At which pressure does the shear modulus of Cu (fcc) reach 55.75 GPa, within 0.40 GPa? Calculations with PET-OMAD-S in UPET 0.3.1 answer this. Runs are available only at 0, 1.5, 3, 4.5 and 6 GPa.

The search starts at 0 GPa, which gives 51.65 GPa.

An end-of-range setting was used first. Its value was too low, and only one direction was left open. The next run, at 3 GPa, gave 55.81 GPa. This meets the target of 55.75 GPa within the tolerance, and the search stops after two runs.